Electron affinity of MgHgSe2 (R3m) as a function of thickness of a film with (11-20) faces

r2SCAN calculations with GPAW locate the thickness of a film with (11-20) faces giving MgHgSe2 (R3m) an electron affinity of 4.04 eV (tolerance 0.03 eV). Calculations are available only at 4.3, 6.4, 8.6 and 10.7 Å.

We begin at 10.7 Å and obtain 4.40 eV. The first run, at an extreme setting, gave a value too high, so only settings on one side remain. 8.6 Å is next and gives 4.29 eV. Continuing beyond the last setting to 6.4 Å gives 4.05 eV. The result lies within tolerance, so the search stops after three runs.